**A search among crystals of space group Amm2 that contain oxygen for a target density**

Among 10 crystals of space group Amm2 that contain oxygen, one with a density of 6.23 g/cm³ within 0.10 g/cm³ is sought. Candidates are calculated one after the other with RPBE using SIESTA 5.4.2.

Values of the mean atomic mass, available beforehand for every candidate, are collected in the table below.

| candidate | mean atomic mass (u) |
|---|---|
| Mg2ZrTiO6 | 28.4 |
| KHf2BiO6 | 70.1 |
| KScHf2O6 | 53.7 |
| ZrTiSn2O6 | 47.3 |
| TaNbTl6O8 | 101.8 |
| Ba2ZrTiO6 | 51.0 |
| Sr3ZrHfTiO9 | 48.3 |
| KLaHf2O6 | 63.1 |
| KYHf2O6 | 58.1 |
| BaSrZr2O6 | 50.3 |

Earlier results for crystals of space group Amm2 that contain oxygen show that those with a higher mean atomic mass mostly also have a higher density. This tendency guides the choice of candidates here.

As the first candidate, Ba2ZrTiO6 is calculated, yielding a density of 5.83 g/cm³. Since the result falls short of the target, the next candidate is chosen with a higher mean atomic mass. This is KYHf2O6, with a mean atomic mass of 58.1 u, and its calculation yields 6.69 g/cm³. The straight line defined by the last two results reaches the target at a mean atomic mass of approximately 54.3 u. The next calculation is therefore made for KScHf2O6, whose mean atomic mass of 53.7 u is closest, and gives 6.18 g/cm³. This crystal is therefore the one that was sought, and the search ends after three runs.